This section finds the biaxial strain in the (100) plane at which the density of LiBeAs (P4/nmm) comes to 3.38 g/cm³, within 0.02 g/cm³, using calculations with PET-OMat-S in UPET 0.3.1. Calculations are available only at -3, -1.5, 0, +1.5 and +3 %.

The search begins at 0 %, which gives 3.48 g/cm³. The value found up to this point is too high. Stretching a crystal usually lowers its density, so the search moves to +3 %, where the result is 3.29 g/cm³. A straight line through the last two runs reaches the target at about +1.6 %. The nearest available setting is +1.5 %, which gives 3.38 g/cm³. Since the value is now within the tolerance, no further runs are needed. The search took three runs in all.